Biaxial strain in the (0001) plane required for a target density in MgZn2CdO4 (P3m1)

The target is a density of 5.45 g/cm³ for MgZn2CdO4 (P3m1), within 0.01 g/cm³, and the setting to be found is the biaxial strain in the (0001) plane. All runs use PET-OMAD-S in UPET. The available settings are limited to -1.5, -1, -0.5 and 0 %, and no runs are possible between or beyond them.

The search begins at 0 %. The result is 5.37 g/cm³. So far the result is too low. It is known that stretching a crystal usually lowers its density, and this points to −1 % as the next setting. That run gives 5.42 g/cm³. Drawing a straight line through the last two results gives about −1.60 % for the target. The closest setting that can be run is −1.5 %. It gives 5.45 g/cm³. This is within the tolerance, so the search ends here after three runs.